So, for ZrSi2O6 (C222), we're looking for the biaxial strain in the (010) plane where the minimum direct gap comes out at 4.98 eV, within 0.02 eV. Each run is a PBEsol calculation in VASP 6.6.1. Just so it's clear where the structures come from, they had been relaxed with PBE beforehand, not with the method used for these values. Before guessing, remember that the setting can only be 0, +1.5, +3 and +4.5 %, because those are the runs we are able to do.

At +1.5 %, the first calculation comes out at 5.15 eV. The result is too high. To find out which way to go, we need a second point, taken at +4.5 %, and it comes out at 4.79 eV.

Drawing a straight line through these two points, the target falls at roughly +2.9 %. We go to +3 %, the closest setting we can use, and get 4.99 eV. So we are within the tolerance of the target and can stop here.